Screening crystals of space group Pm-3m for a chosen linear thermal expansion coefficient at 300 K

The question is which of 9 crystals of space group Pm-3m has a linear thermal expansion coefficient at 300 K of 19.0 ×10⁻⁶/K. A tolerance of 0.4 ×10⁻⁶/K is allowed. Each candidate is calculated one at a time with PET-OMAD-S in UPET. Each candidate's Debye temperature was calculated before. The values are listed here.

```
candidate	elastic Debye temperature (K)
Lu3InC	300.59
Ca3PbTe4	214.98
Ca3PbSe4	266.44
ScAl3N4	1083.40
Ca3SbN	435.41
Sr4Te3Se	217.58
Sc3PbC	435.71
Ca3PbS4	338.51
Y3AlC	448.35
```

The choice rests on earlier results for crystals of space group Pm-3m. There, a higher Debye temperature mostly comes with a smaller linear thermal expansion coefficient at 300 K. The search begins with Ca3SbN. It gives 12.7 ×10⁻⁶/K. Too low. The next candidate needs a lower Debye temperature. We take Sr4Te3Se, at 217.58 K. The result is 19.7 ×10⁻⁶/K. The result lies above the target. So we move to a higher Debye temperature. Ca3PbSe4, with 266.44 K, gives 15.6 ×10⁻⁶/K. Result: no crystal found. According to the rule that guided the search, the Debye temperature should fall between 217.58 K and 266.44 K. The untried candidates all lie outside this range. The nearest value came from Sr4Te3Se, with 19.7 ×10⁻⁶/K. In total, three runs were made.